One candidate at a time, PBEsol calculations in VASP give the band gap of 9 films that contain gallium, with the aim of reaching 0.6 eV within 0.1 eV. For each candidate, the mean nearest-neighbour distance is already known from earlier calculations and is given below.

```
candidate	crystal structure	film	mean nearest-neighbour distance (Å)
Ga2BiSb(110)	–	9 Å, Sb at the surface	2.68
AlGa3InP5(11-20)	R3m	7.8 Å	2.35
AlGa2Pt2(0001)	–	10 Å, Al at the surface	2.56
GaAs(10-10)	–	10 Å, As at the surface	2.42
Ga2RhRu(110)	Heusler	8.5 Å	2.55
AlGaNi2(110)	–	8 Å, Ga at the surface	2.44
AlGa3O6(100)	–	12 Å, Al at the surface	1.86
Al4GaSb5(100)	Imm2	8.7 Å	2.65
Ga3In2SbAs4(100)	I-4m2	4.2 Å	2.48
```

Since earlier results for films that contain gallium show that those with a larger mean nearest-neighbour distance mostly have a smaller band gap, the mean nearest-neighbour distance of each candidate offered a guide to where its band gap would lie.

Starting with GaAs(10-10), the calculation gives 1.0 eV. The result is too high. Turning to a larger mean nearest-neighbour distance, the next candidate is Ga2RhRu(110) (2.55 Å), which gives 0.0 eV. The last two results, joined by a straight line, point to a mean nearest-neighbour distance of about 2.47 Å. Running Ga3In2SbAs4(100) (2.48 Å), the nearest remaining, gives 0.6 eV. This crystal is the one that was looked for, and the search ends after three runs.